Search over the biaxial strain in the (001) plane for a target band gap in SnO2 (rutile)

Calculations with LDA (CP2K 2026.2) are used to find the biaxial strain in the (001) plane that brings the band gap of SnO2 (rutile) to 0.92 eV, within 0.02 eV. Calculations are available only at the following settings: -1.6, -0.8, 0, +0.8 and +1.6 %.

The first run, at -0.8 %, gives 1.17 eV. The result is above the target. A single run does not indicate the direction, so -1.6 % is tested next, giving 1.25 eV. A linear fit to the two most recent results places the target near +1.70 %. At +1.6 %, the nearest setting available, the result is 0.92 eV. The target is met at +1.6 % with 0.92 eV, after three runs in total.